Adjusting biaxial strain in the (0001) plane to reach a chosen strain normal to the plane in AlGaSbAs (R3m)

This search varies the biaxial strain in the (0001) plane for AlGaSbAs (R3m). The target strain normal to the plane is 1.05 %, within 0.10 %. Each run is a calculation with PBE in GPAW 26.7.0. Calculations can be done at -2, -1, +1 and +2 % and at no other setting.

At +2 %, the first run gives -0.96 %. Result so far: too low. From physics, a crystal that is stretched in a plane usually gets thinner across it. The search therefore continues with +1 %, which gives -0.48 %. Drawing a straight line through the last two results points to about -2.2 %. The next run is at -2 %, the nearest possible. It gives 1.01 %. This is within the tolerance. The search ends.